Exercise: finding a target effective electron mass among crystals of space group Cm

Among 13 crystals of space group Cm, which one has an effective electron mass of 0.200 mₑ, to within 0.010 mₑ? Each candidate is calculated in turn with PBEsol+D3(BJ), using SIESTA 5.4.2.

The table below lists the band gap of every candidate, taken from earlier calculations.

```
candidate,band gap (eV)
Ga3InO6,1.69
Zn2Al3InO8,2.31
AlGa6Sb2As5,0.34
Al2InN3,1.77
Al4InSb2As3,1.09
In7As3P4,0.38
Mg6Cd2SeS7,2.44
Al3GaIn2N6,1.59
Al3In2Sb2As3,0.80
AlGaInN3,1.41
GaInH6N2F6,4.71
In2SiGeO7,2.32
Cd4TeSeS2,0.56
```

Earlier results for crystals of space group Cm show that those with a larger band gap mostly have a larger effective electron mass, and we use this to guide the choice. The first candidate is Al3In2Sb2As3, whose effective electron mass comes out at 0.066 mₑ. This is too low, so the next candidate should have a larger band gap: Ga3InO6, with 1.69 eV. It gives 0.204 mₑ. As this falls within the tolerance, the search ends with this crystal, after two runs in total.